Using VASP with PBEsol, runs at several settings were made to find the pressure at which the minimum direct gap of CdHgS2 (P3m1) is 0.211 eV, within 0.006 eV. Only the settings 0, 2, 4 and 6 GPa were available for the runs.

At 0 GPa, the first calculation gives 0.163 eV.

A value below the target was obtained in the first run, which used a setting at one end of the range. The search is therefore continued on the one remaining side, with 2 GPa. The result is 0.212 eV. This meets the target of 0.211 eV within the tolerance, which brought the search to an end.